Among 14 crystals of space group P-62m that contain arsenic, I looked for one with a net spin moment per atom of 1.00 μB (within 0.03 μB), calculating candidates one by one with PBE in the unnamed code. The table below gives the volume per atom of the candidates, taken from earlier calculations.

| candidate | volume per atom (Å³) |
|---|---|
| Mn3Pd3AsP2 | 14.98 |
| Mn3Co3AsP2 | 11.87 |
| CrFeAs | 12.96 |
| Mn3Co3Sb2As | 14.55 |
| CrNiAs | 13.47 |
| CrPtAs | 15.94 |
| CrCoAs | 12.96 |
| Mn3Ni3AsP2 | 12.06 |
| CrCuAs | 15.22 |
| Mn2As | 13.49 |
| MnFeAs | 13.01 |
| MnRuAs | 14.80 |
| FeReAs | 13.19 |
| Mn3Ru3AsP2 | 13.91 |

Among crystals of space group P-62m that contain arsenic, a larger volume per atom has generally gone together with a larger net spin moment per atom in earlier results. The selection here is guided accordingly.

1. For the first candidate, MnFeAs, the net spin moment per atom comes out as 1.48 μB.
2. That is too high, so the next candidate should have a smaller volume per atom: Mn3Co3AsP2, at 11.87 Å³. It gave 1.02 μB.

This is the crystal in question, and the search ends after two runs.